Which of 10 crystals of three elements has a band gap of 7.2 eV, within 0.2 eV? We calculate the band gap for one candidate at a time, with GLLB-SC in GPAW. The atomic positions and cells had been relaxed with PBEsol before these runs.

The table gives the known mean atomic mass of each candidate.

\begin{tabular}{lrr}
\hline
candidate & structure & mean atomic mass (u) \\
\hline
Li8GeO6 & R-3 & 15 \\
CdGeP2 & I-42d & 62 \\
AlBAs2 & R3m & 47 \\
In2AsP & F-43m & 84 \\
Al2GaN3 & P-3m1 & 28 \\
Sr3GeSe & P3m1 & 83 \\
GaAl3As4 & Amm2 & 56 \\
BeHgS2 & P-4m2 & 68 \\
Al3Ga5N8 & P1 & 34 \\
Hf3SnO8 & I-42m & 65 \\
\hline
\end{tabular}

The mean atomic mass helps us here. In earlier results for crystals of three elements, crystals with a higher mean atomic mass mostly had a smaller band gap.

Our first choice is Sr3GeSe. The calculated band gap is 1.6 eV. This is too low. So we pick a crystal with a lower mean atomic mass: Al2GaN3, with 28 u. It gives 5.0 eV. The value is below the target. Next comes Li8GeO6, whose mean atomic mass is lower at 15 u. The result is 7.2 eV. So this is the crystal we were looking for.